Search over thickness of a film with (11-20) faces for the target work function of ZrMoN2 (P-6m2)

For ZrMoN2 (P-6m2), the thickness of a film with (11-20) faces is varied until the work function equals 3.768 eV within 0.002 eV. Each run is a PBEsol calculation in VASP 6.6.1. The set of permitted settings is 4.5, 6, 7.5 and 8.9 Å. Runs outside this set are not possible.

Starting at 8.9 Å, the calculation gives 3.771 eV. The first run used an end setting of the range and the result was too high. Only settings on one side remain. The next run uses 6 Å, which gives 3.687 eV. Between 6 Å and 8.9 Å the result crosses the target. The run at 7.5 Å gives 3.767 eV. This is within tolerance of the target, and the search ends.

Runs described above, in the order in which they were made:

```
thickness (Å)  work function (eV)
8.9                         3.771
6                           3.687
7.5                         3.767
```